This section shows how the biaxial strain in the (0001) plane needed for a minimum direct gap of 0.19 eV in GaInP2 (P3m1) can be found by calculation. We accept a deviation of 0.02 eV and use PBEsol in VASP. In the present case, a calculation can be run at -3, -1.5, 0, +1.5 and +3 % only.

The first run, at 0 %, gives 0.45 eV. The value is above the target, but one run alone does not show which way to move. A second run at -1.5 % yields 0.60 eV. If we draw a straight line through the last two runs, it meets the target at roughly +2.6 %. We therefore take the nearest available setting, +3 %, and obtain 0.18 eV. The value agrees with the target of 0.19 eV within the tolerance, which concludes the search after three runs.